This memo describes a search for the biaxial strain in the (111) plane at which ReO3 (ReO3 type) has a Fermi velocity of 9.06 ×10⁵ m/s, within 0.01 ×10⁵ m/s. Each run is a calculation with r2SCAN in the unnamed code. Runs are possible at -3, -2, -1 and 0 % and at no other setting.

The first run, at 0 %, gives 8.93 ×10⁵ m/s. The starting setting sat at the edge of what is available, and the value it produced is too low. That leaves only settings on one side. Running -2 % next gives 9.06 ×10⁵ m/s. This meets the tolerance, and no further runs are needed.